## Finding a wanted minimum direct gap among crystals of space group Cm

Question: which of 15 crystals of space group Cm has a minimum direct gap of 1.05 eV, within 0.10 eV? The minimum direct gap is calculated with HSE06@PBE in GPAW, one candidate at a time. Before these calculations, the crystal structures had been relaxed with PBE+D3(BJ). Below, the mean atomic mass of each candidate, known in advance.

```
candidate      mean atomic mass (u)
Hf2SeS3                          89
SbPN2Cl4                         40
InBi2SbTe3Se3                   127
Cd3HgBr3Cl5                      80
Ga8Te3Se3S2                      78
Ga2SbBr                          85
W3SeS5                           88
BiPN2Cl4                         51
SiGeP2                           41
Mo3Se2S4                         64
Hf5Se7S3                        103
AsPN2Cl4                         34
WMoO4                            57
SiGe2P3                          44
WMo2Se2S4                        74
```

For crystals of space group Cm, earlier results suggest that the minimum direct gap is mostly smaller where the mean atomic mass is higher, so the choice follows the mean atomic mass. First up is Mo3Se2S4, at 1.66 eV. This is too high. The next candidate should have a higher mean atomic mass. Ga8Te3Se3S2, at 78 u, gives 1.28 eV. From the last two results, a straight line points to a mean atomic mass near 86 u. Ga2SbBr is nearest among those left, with 85 u, and gives 1.02 eV. The result for Ga2SbBr, 1.02 eV, lies close enough to 1.05 eV. This took three runs.